# Te (P3_121): volume per atom controlled by biaxial strain in the (10-10) plane

The volume per atom of Te (P3_121) is to be brought to 34.66 Å³, within 0.04 Å³, by varying the biaxial strain in the (10-10) plane. Each run is a PBE calculation in VASP 6.6.1. Only the settings -1.5, -0.75, 0, +0.75 and +1.5 % are available for runs.

At +1.5 % the first run gives 35.51 Å³. The result so far is too high. As stretching a crystal usually gives it more volume, the search moves to 0 %, which yields 35.05 Å³. The last two runs give a linear estimate of about -1.27 %. At -1.5 %, the nearest available setting, the result is 34.65 Å³. The target 34.66 Å³ is met within the tolerance, and the search ends.